Target: a lattice parameter b of 4.203 Å, within 0.001 Å, for Ga3In2SbAs4 (Cm). Setting varied: share of Ga replaced by Al. Method: PBEsol in VASP. Only the settings 0, 33.3, 66.7 and 100 % can be computed.

A first calculation at 66.7 % returns 4.199 Å. The value lies below the target. With one point the direction is unknown, so a second run follows at 0 %, giving 4.189 Å. Drawing a straight line through the last two points puts the target near 93 %. At 100 %, the nearest available setting, the value is 4.203 Å. The value falls within the tolerance, and no further runs are needed.

All runs described above are listed below in the order they were made.

| share replaced (%) | b (Å) |
|---|---|
| 66.7 | 4.199 |
| 0 | 4.189 |
| 100 | 4.203 |